Target: a volume per atom of 14.490 Å³ for LaInO3 (Pnma), with a tolerance of 0.010 Å³. We vary the share of La replaced by Bi and calculate each case with SevenNet-0 in SevenNet. Any run has to use one of 0, 25, 50, 75 and 100 %. Settings in between are not available.

At 75 % the result is 14.329 Å³. This is below the target, and one run is not enough to know which way to move. At 100 % the result is 14.254 Å³.

A linear estimate through the last two runs points to about 21 %. We run the nearest setting, 25 %, and obtain 14.441 Å³. The linear estimate from the last two runs is about 5 %. The nearest setting we can use is 0 %: 14.487 Å³. That lands within the tolerance around the target 14.490 Å³, and we stop.

The following table puts the runs described above side by side, in the sequence they were made.

| share replaced (%) | volume per atom (Å³) |
|---|---|
| 75 | 14.329 |
| 100 | 14.254 |
| 25 | 14.441 |
| 0 | 14.487 |